The question is at which biaxial strain in the (0001) plane the volume per atom of CoO (R-3m) reaches 8.67 Å³, within 0.01 Å³. Calculations with PBEsol in VASP are used to answer it. The accessible settings are limited to -1, -0.5, 0, +0.5 and +1 %.

Starting at 0 %, the calculation returns 8.72 Å³.

The value so far is too high. It is known that stretching a crystal usually gives it more volume. The next run therefore uses -0.5 %, which gives 8.67 Å³.

This lies within the tolerance of the target, and the search ends.